### Target band gap of AlGa5P6 (Cm): scan over shear strain between [001] and [010]

Calculations with PBEsol in GPAW 26.7.0 were run for AlGa5P6 (Cm) to find the shear strain between [001] and [010] giving a band gap of 1.35 eV, within 0.01 eV. Only the settings 0, +0.75, +1.5 and +2.25 % were accessible to the calculations.

At 0 %, the first calculation gave 1.52 eV. The first result, obtained at the end of the available range, was too high. Only one direction was left to search, and +0.75 % was tried next. It gave 1.47 eV.

From the last two runs, a linear estimate placed the target near +2.55 %. We used the closest available setting, +2.25 %, and obtained 1.35 eV. With this result inside the tolerance, the search was complete after three runs.